### Adjustment of the mean nearest-neighbour distance of ZrRu (CsCl type) through the pressure

For ZrRu (CsCl type), the pressure is sought at which a mean nearest-neighbour distance of 2.732 Å is obtained, with a tolerance of 0.004 Å. All runs were carried out with MS2 in GPAW. Runs can be carried out at 0, 5, 10 and 20 GPa and at no other settings.

The first calculation, at 0 GPa, gives 2.813 Å. Because pressure usually brings the atoms closer together, and the current value is too high, the search was moved to 5 GPa. There, 2.790 Å was obtained. The last two runs define a straight line that meets the target near 17.6 GPa. The closest setting that can be used is 20 GPa, which gives 2.732 Å. This is within the tolerance of the target, 2.732 Å, and the search was ended after three runs.